The biaxial strain in the (010) plane required for a chosen volume per atom in Si3Ge2 (Cm)

We wish to determine the biaxial strain in the (010) plane for which Si3Ge2 (Cm) has a volume per atom of 20.31 Å³, allowing a tolerance of 0.06 Å³. Each trial is a calculation with Tersoff, carried out in LAMMPS. Runs may be carried out at -3, -2, -1 and 0 %, and at no other settings.

We begin at -3 %, which yields 20.12 Å³.
We know from physics that stretching a crystal usually gives it more volume. With the present value too low, the appropriate next setting is -1 %, and the calculation there gives 20.71 Å³.
A straight line through the last two runs reaches the target at about -2.4 %. The nearest available setting is -2 %, which gives 20.41 Å³.
No available setting meets the target of 20.31 Å³. It lies between the results for the neighbouring settings -3 % and -2 %, but both fall outside the tolerance. The nearest result is that for -2 %, namely 20.41 Å³, and linear interpolation places the target at about -2.3 %.